Which of 13 crystals that contain palladium has a longitudinal speed of sound of 3.623 km/s, within 0.090 km/s? We answer this by calculating the longitudinal speed of sound of one candidate after another with r2SCAN in the unnamed plane-wave code.

The following table lists the volume per atom of the candidates, taken from earlier calculations.

```
candidate     structure  volume per atom (Å³)
PdW2B2             Immm                  11.3
AuPdSnSb           P3m1                  21.8
ScPdSb     half-Heusler                  21.3
PdPb          NiAs type                  22.0
VPdPt              Pmmn                  14.3
TiPdSi     half-Heusler                  16.6
Ni7Pd             Fm-3m                  11.2
MnFePd6           Fm-3m                  14.6
PdRuGe     half-Heusler                  15.8
ThAl8Pd4         I4/mmm                  16.4
PdPt3Si4             Pm                  15.0
PdPt3Se8            R-3                  19.8
Cd3Pd        Cu3Au type                  18.5
```

Earlier results for crystals that contain palladium link a larger volume per atom to a lower longitudinal speed of sound in most cases, and the candidates are chosen accordingly.

As the first candidate, PdW2B2 has a longitudinal speed of sound of 5.797 km/s. The value is too high. We therefore turn to PdPt3Se8, whose volume per atom is larger at 19.8 Å³, and obtain 4.043 km/s. Drawing a straight line through the last two points gives a volume per atom of about 21.8 Å³ for the target. AuPdSnSb, with 21.8 Å³, is the nearest of those left and gives 3.652 km/s. This crystal is therefore the one sought, found after three runs.